We searched for the strain along [100] under uniaxial stress at which the volume per atom of YScN2 (P4/mmm) equals 13.053 Å³ to within 0.020 Å³. All runs used PBE as implemented in SIESTA. Only the settings -4.5, -3, -1.5 and 0 % can be computed.

A first calculation at 0 % yielded 13.286 Å³. So far the result is too high. It is known that stretching a crystal usually gives it more volume. The search therefore moves to -3 %. There the value is 13.041 Å³.

This meets the tolerance. In total, the search required two runs. From interpolation between the runs, exactly 13.053 Å³ corresponds to about -2.85 %.